The search covers 9 crystals with the spinel structure, with the aim of finding a band gap of 5.970 eV (tolerance 0.100 eV). Candidates were calculated one after another with r2SCAN in GPAW. Atomic positions and cell parameters were taken from earlier relaxations with PBEsol.

The following table lists the known mean atomic mass of each candidate.

```
candidate  mean atomic mass (u)
Mg2SiO4                   20.10
CaY2Se4                   76.25
Al2CdS4                   42.09
In2CdS4                   67.18
ZnIn2O4                   51.29
V2CuS4                    41.95
ZnAl2O4                   26.19
Li2MoO4                   24.83
ZnGa2O4                   38.40
```

Among crystals with the spinel structure, a higher mean atomic mass has mostly gone with a smaller band gap in earlier results, and the selection was made accordingly.

For In2CdS4, the first candidate, the calculated band gap is 1.854 eV.

This is below the target, so a crystal with a lower mean atomic mass was chosen next: Li2MoO4, whose mean atomic mass is 24.83 u. It gives 4.263 eV.

The value lies below the target. Mg2SiO4, whose mean atomic mass is lower at 20.10 u, was calculated next and gives 5.968 eV.

With this result within the tolerance, the search is complete. It required three runs.